A sequence of runs with PBEsol in the unnamed plane-wave code is carried out to identify the biaxial strain in the (10-10) plane at which the volume per atom of In6As5N (P31m) equals 25.38 Å³ within 0.03 Å³. The settings considered here are restricted to -1, -0.5, 0, +0.5 and +1 %.

A first calculation at 0 % gives 25.52 Å³. It is known that stretching a crystal usually gives it more volume. With the current value too high, the calculation was therefore repeated at −1 %, which yielded 25.23 Å³. From a straight line through the two most recent results, the target is expected at about −0.48 %. The run is made at −0.5 %, the nearest available setting, and gives 25.38 Å³. With this value, the target of 25.38 Å³ is met within the tolerance, so the search was ended after three runs.